The question is this. At what pressure does the lattice parameter c of Ta3Nb4N7 (C2/m) reach 7.6294 Å, within 0.0020 Å? We answer it with PBEsol calculations in VASP. Calculations can be run at 0, 1.5, 3 and 6 GPa, and at no other setting.

To begin, we take 0 GPa. This yields 7.6783 Å. The current value is too high. It is known that pressure usually shortens the lattice parameters. This points towards 1.5 GPa, which gives 7.6629 Å. A straight line through the last two runs reaches the target at about 4.8 GPa. The nearest setting available is 6 GPa. It gives 7.6290 Å. This is within the tolerance, so the search ends.